## Selecting from crystals of space group R-3c by band gap

Among 10 crystals of space group R-3c, which has a band gap of 4.62 eV, within 0.20 eV? We calculate the band gap for one candidate after another with PBEsol in FLEUR MaX-R8.1. These calculations start from structures relaxed with PBE.

The candidates and their known mean atomic masses:

```json
[
  {"candidate": "MgOsO3", "mean atomic mass (u)": 52.51},
  {"candidate": "In2S3", "mean atomic mass (u)": 65.16},
  {"candidate": "CdSiO3", "mean atomic mass (u)": 37.70},
  {"candidate": "Ba6In5N", "mean atomic mass (u)": 117.67},
  {"candidate": "ScInO3", "mean atomic mass (u)": 41.55},
  {"candidate": "ScAlO3", "mean atomic mass (u)": 23.99},
  {"candidate": "CoF3", "mean atomic mass (u)": 28.98},
  {"candidate": "AlF3", "mean atomic mass (u)": 20.99},
  {"candidate": "InF3", "mean atomic mass (u)": 42.95},
  {"candidate": "GaF3", "mean atomic mass (u)": 31.68}
]
```

Earlier results for crystals of space group R-3c show that those with a higher mean atomic mass mostly have a smaller band gap. This guides the choice of the next candidate.

1. The first run concerns AlF3 and gives 7.44 eV.
2. The value exceeds the target, so the choice moves to a higher mean atomic mass. MgOsO3 (52.51 u) gives 0.00 eV.
3. A straight line through the last two results puts the target at a mean atomic mass of about 32.94 u. Of the remaining candidates, GaF3 comes nearest (31.68 u). It gives 4.58 eV.

The result meets the target of 4.62 eV, so this is the crystal that was looked for.